Which of 13 crystals that contain barium has an effective electron mass of 0.460 mₑ, within 0.020 mₑ? We calculate the effective electron mass one candidate at a time with r2SCAN+rVV10 in VASP. All structures had been relaxed with r2SCAN prior to these calculations. Below, each candidate is given with its band gap from prior calculations.

```
candidate            band gap (eV)
BaSr2Ti3O9 (P4/mmm)          2.218
Ba3ZrTi2O9 (Pmm2)            2.538
BaSr2Zr3O9 (P4/mmm)          3.782
Ba2ZrPbO6 (Fm-3m)            2.662
Ba2ScNbO6 (P4/mmm)           0.846
BaCaHf2O6 (I-42m)            4.676
Ba2SrTi3O9 (Pm)              2.433
Ba2ZrPbO6 (P4/mmm)           1.818
Ba3Ti2SnO9 (Cmmm)            2.691
Ba3Ti2PbO9 (Cmmm)            1.726
Ba3ZrTi2O9 (Cmmm)            2.474
BaAg2S2 (I4/mmm)             1.331
BaSrZr2O6 (P4/mmm)           3.774
```

Guided by earlier results for crystals that contain barium, in which the effective electron mass is mostly larger where the band gap is larger, the search proceeds accordingly.

1. Starting with BaCaHf2O6, we obtain an effective electron mass of 0.826 mₑ.
2. Since the value lies above the target, we choose BaSr2Zr3O9, a crystal with a smaller band gap (3.782 eV). It returns 0.513 mₑ.
3. A linear estimate from the last two results places the target near a band gap of 3.631 eV. The closest remaining candidate, BaSrZr2O6 at 3.774 eV, yields 0.511 mₑ.
4. This is too high, so a crystal with a smaller band gap follows: Ba3Ti2SnO9, with 2.691 eV. It gives 2.174 mₑ.
5. Against expectation, the value for Ba3Ti2SnO9 moved away from the target, showing that band gap is not all that counts. Since the value lies above the target, we choose Ba2ScNbO6, a crystal with a smaller band gap (0.846 eV). It returns 0.458 mₑ.

After five runs, this crystal is identified as the one sought.